This section searches 9 single layers for one with an effective electron mass of 0.73 mₑ. A deviation of 0.02 mₑ is allowed. Each candidate is calculated separately with PBE in CP2K. The structures used here come from an earlier relaxation with PBEsol. Earlier calculations provide the band gap of all candidates. These values are listed below.

| candidate | band gap (eV) |
|---|---|
| Bi4Se5S | 0.88 |
| Sb4Se5S | 0.51 |
| BiCl3 | 3.39 |
| Ga3Sb3TeSe6S2 | 0.42 |
| SbCl3 | 2.80 |
| AsCl3 | 3.00 |
| GaSbSe2S | 0.64 |
| InCl3 | 3.98 |
| As4Se5S | 0.73 |

We use a trend to guide the search. For single layers, earlier results link a larger band gap to a larger effective electron mass in most cases.

The first candidate is Ga3Sb3TeSe6S2. Its effective electron mass comes out as 0.33 mₑ. Since the value is too low, the search moves to a larger band gap. The next candidate is SbCl3, with 2.80 eV. It gives 0.73 mₑ. The result lies within the tolerance. This crystal is the answer, found after two runs.